**A target electron affinity sought within films that contain aluminium**

This entry records the search for a crystal, among 8 films that contain aluminium, with an electron affinity of 4.09 eV, within 0.08 eV. The electron affinity is calculated with HSE06 in VASP, one candidate at a time. The calculations start from structures that had already been relaxed at the PBE level.

Earlier calculations provide the band gap for every candidate, as given in the following table.

| candidate | crystal structure | film | band gap (eV) |
|---|---|---|---|
| Al2Ga2InAs5(010) | Cm | 6.2 Å | 0.987 |
| AlInSbAs(11-20) | R3m | 8.8 Å | 1.547 |
| Al4InSb5(100) | Imm2 | 8.9 Å | 1.409 |
| Al2SbAs(11-20) | R3m | 6.3 Å | 0.671 |
| AlP(11-20) | wurtzite | 15.5 Å | 2.643 |
| YAlN2(11-20) | R3m | 6.8 Å | 2.294 |
| Sc3Al2InN6(11-20) | – | 9 Å, In at the surface | 1.440 |
| Al5As4P(11-20) | R3m | 6.0 Å | 0.960 |

Earlier results for films that contain aluminium show that those with a larger band gap mostly have a smaller electron affinity. This trend guides the choice of the next candidate.

1. Calculated first, Al5As4P(11-20) gives an electron affinity of 4.90 eV.
2. That is too high, so the next candidate has a larger band gap: AlInSbAs(11-20), at 1.547 eV. It gives 3.78 eV.
3. A linear estimate from the two most recent results places the target near a band gap of 1.385 eV. The closest remaining candidate is Al4InSb5(100) (1.409 eV), which yields 3.84 eV.
4. The straight line defined by the last two results meets the target at a band gap of approximately 0.834 eV. The next calculation is therefore for Al2Ga2InAs5(010), whose band gap of 0.987 eV is the closest available, and it gives 4.59 eV.

After four runs, the search is closed without a result. The rule used to select candidates, taken together with the values already computed, places the required band gap between 0.987 eV and 1.409 eV. No untried candidate lies in this range. Of the crystals examined, Al4InSb5(100) came nearest, with 3.84 eV.